We sought the share of S replaced by Se at which the density of ZnHgTeS (Cm) reaches 6.54 g/cm³, within 0.01 g/cm³, using PET-MAD-S 1.6 calculations in UPET. Runs can be carried out only at 0, 25, 50, 75 and 100 %, with no intermediate settings.

We began at 100 %, which yields 6.80 g/cm³. With the first run placed at one end of the range of settings and its result too high, all remaining candidates lie on a single side. Among them, 75 % comes next, and it gives 6.74 g/cm³. The last step went in the right direction but not far enough, so we continued further to 50 %, which gives 6.68 g/cm³.

The value approaches the target but does not yet reach it. Going further, to 25 %, gives 6.61 g/cm³. This moves toward the target without reaching it, and the next run, further on at 0 %, yields 6.54 g/cm³. This value is within the tolerance, so the search ends after five runs.